Fermi velocity screening across crystals with the Heusler structure

Question: which of 12 crystals with the Heusler structure has a Fermi velocity of 7.8 ×10⁵ m/s, within 0.3 ×10⁵ m/s? Fermi velocity was calculated one candidate at a time with PBEsol in VASP. The table lists the mean nearest-neighbour distance for each candidate, from previous calculations.

| candidate | mean nearest-neighbour distance (Å) |
|---|---|
| AlCu2Ag | 2.5977 |
| InCo2Ge | 2.5853 |
| LiNi2Sn | 2.5629 |
| SrTlHg2 | 3.2601 |
| TiNi2Ag | 2.5676 |
| MnRu2Ge | 2.5672 |
| CuHgPt2 | 2.7142 |
| LuPd2Sb | 2.8785 |
| LiGa2Au | 2.7250 |
| ZnNi2Pb | 2.6398 |
| CdAg2Sn | 2.9481 |
| Co2NiGe | 2.4205 |

In crystals with the Heusler structure, the mean nearest-neighbour distance and Fermi velocity have mostly moved together in earlier results: a larger mean nearest-neighbour distance, a higher Fermi velocity. That is used to pick the next candidate.

1. LiNi2Sn first: 5.5 ×10⁵ m/s.
2. Below target, so the next candidate has a larger mean nearest-neighbour distance: CuHgPt2 at 2.7142 Å. It gives 7.8 ×10⁵ m/s.

That is close enough to 7.8 ×10⁵ m/s to be within the tolerance, so this crystal is the one sought.